Screening crystals with the cubic perovskite structure by elastic constant C44

The goal is a crystal with an elastic constant C44 of 31.09 GPa, within 4.00 GPa. The candidates are 14 crystals with the cubic perovskite structure. We compute them one after another with SevenNet-0 in SevenNet. The following table lists the mean nearest-neighbour distance of every candidate from earlier calculations.

| candidate | mean nearest-neighbour distance (Å) |
|---|---|
| BaZrO3 | 2.30 |
| SrSnO3 | 2.23 |
| PbTiO3 | 2.15 |
| SrHfO3 | 2.24 |
| SrGeO3 | 2.09 |
| LaFeS3 | 2.45 |
| CaGeO3 | 2.05 |
| CsCdBr3 | 3.04 |
| SrPbO3 | 2.32 |
| MnHgO3 | 2.08 |
| KMgF3 | 2.20 |
| CaNbO3 | 2.19 |
| BaInH3 | 2.33 |
| RbZnF3 | 2.27 |

Among crystals with the cubic perovskite structure, those with a larger mean nearest-neighbour distance mostly have a lower elastic constant C44, according to earlier results. The search uses this trend. The first candidate is BaInH3. Its elastic constant C44 comes out as 2.84 GPa. Since the value is below the target, we try PbTiO3, with a smaller mean nearest-neighbour distance of 2.15 Å. This gives 85.00 GPa. A linear estimate from the last two results suggests a mean nearest-neighbour distance near 2.27 Å. The closest remaining candidate is RbZnF3, with 2.27 Å. Its result is 32.97 GPa. This lies within the tolerance, so this crystal is the one looked for.